To find which of 10 crystals of three elements has a transverse speed of sound of 3.50 km/s within 0.05 km/s, I calculated the candidates one by one with PET-OMat-S in UPET. I used the already known mean atomic masses of the candidates, collected in the following table.

| candidate | mean atomic mass (u) |
|---|---|
| Al4GaIr5 (P4/mmm) | 114 |
| TiNbSi2 (Pmmm) | 49 |
| Fe2NCl (P3m1) | 40 |
| La2Ir2I (P6_3/mmc) | 158 |
| MnFe2Co (P4mm) | 56 |
| Mo6SiGe (F4_132) | 85 |
| Al8Pt3Ru5 (Pm-3m) | 82 |
| GaIn4As5 (Imm2) | 90 |
| Zr3Ti4N7 (Immm) | 40 |
| TaSiC2 (P-4m2) | 58 |

I picked the next candidate using a trend seen in earlier results for crystals of three elements, where those with a higher mean atomic mass mostly have a lower transverse speed of sound. The first candidate is MnFe2Co, whose transverse speed of sound comes out as 3.31 km/s. To raise the result, I turned to TiNbSi2, which has a lower mean atomic mass of 49 u. Its result is 3.46 km/s. With this result, the crystal meets the target value 3.50 km/s, and no further candidates were needed.